In this part I wanted to find out at which biaxial strain in its plane the minimum direct gap of Sn3Se4S2 (single layer) reaches 0.791 eV, within 0.005 eV. To answer this I ran calculations with PBEsol in GPAW. My calculations are limited to the settings -0.8, 0, +0.8 and +1.6 %.

I started at 0 % and got 0.823 eV. Since the result was too high and a single run did not show the direction, I ran a second calculation at +1.6 %, which gave 0.883 eV.

From a linear estimate based on the last two runs, the target should be at about −0.85 %. I ran the closest available setting, −0.8 %, and got 0.790 eV. That is close enough to the target of 0.791 eV, and the search ended after three runs.